### Ge2SeS (Pmc2_1): setting the minimum direct gap by number of layers

Goal: find the number of layers at which Ge2SeS (Pmc2_1) has a minimum direct gap of 0.846 eV within 0.020 eV, using LDA calculations in VASP 6.6.1. Relaxation of the structures had been done with rev-vdW-DF2 ahead of these runs. At settings other than 1, 2, 3 and 4 layers, no runs can be done.

Starting at 2 layers yields 1.156 eV.

Since the value is too high and a single run cannot tell the direction, 4 layers is tried next, giving 0.850 eV. The target of 0.846 eV is met within the tolerance, and the search is complete after two runs.